At which biaxial strain in the (0001) plane does the elastic constant C13 of AlN (wurtzite) equal 101 GPa, within 1 GPa? The question is answered by PBEsol calculations in Quantum ESPRESSO 7.5. The setting can take only the values -1, 0, +1 and +2 %, and no others are available for calculation.

The search begins at 0 %, where the result is 107 GPa. This value is too high, and a single run does not show which way to go. A second run is therefore made at -1 %, giving 111 GPa.

Since the last step went in the wrong direction, the setting is moved to the other side, to +1 %, giving 104 GPa. A linear estimate from the last two runs places the target near +1.9 %. The closest available setting is +2 %, which gives 101 GPa. As this is within the tolerance of the target value, no further runs were made. The search required four runs.